The question here: at what biaxial strain in the (0001) plane does the minimum direct gap of NaTlO (P6_3mc) reach 1.469 eV, within 0.004 eV? We answer it with LDA calculations in SIESTA. For the structures, we relied on a prior relaxation with PBEsol. Keep in mind that the runs are limited to -0.5, 0, +0.5 and +1 %.

We start at -0.5 % and get 1.527 eV. We started at the edge of the range and landed too high. From here the search can only go one way, so we try +0.5 %. This gives 1.467 eV. This is within the tolerance, and no further runs are needed.